## Adjustment of the Drude plasma energy of LaCu2 (P6/mmm) by variation of the pressure

Sought is the pressure at which LaCu2 (P6/mmm) has a Drude plasma energy of 5.348 eV (within 0.007 eV). Calculations with PBEsol in VASP are used for this. Runs may be carried out at 0, 1.5, 3, 4.5 and 6 GPa, and at no other settings.

At 0 GPa, a value of 5.241 eV is found in the first run.

Too low a value was returned by the first run, made at an extreme setting. This left settings on a single side, of which 3 GPa was taken next. It gave 5.347 eV. With this, the target of 5.348 eV is met within the tolerance, and the search is ended.